# Search over strain along [111] under uniaxial stress for the target volume per atom of WMo (CsCl type)

Objective: find the strain along [111] under uniaxial stress at which the volume per atom of WMo (CsCl type) reaches 15.45 Å³, within 0.01 Å³. Method: PBEsol calculations in VASP. The set of permitted settings is -4.5, -3, -1.5 and 0 %. Runs outside this set are not possible.

The search starts at 0 %, which gives 15.54 Å³. Stretching a crystal usually gives it more volume. With the value too high, this points to −3 % as the next setting. Result: 15.35 Å³.

By a linear estimate, the target lies at about −1.4 %. Running at the nearest available setting, −1.5 %, gives 15.45 Å³. The target of 15.45 Å³ is met within tolerance, and the search stops here.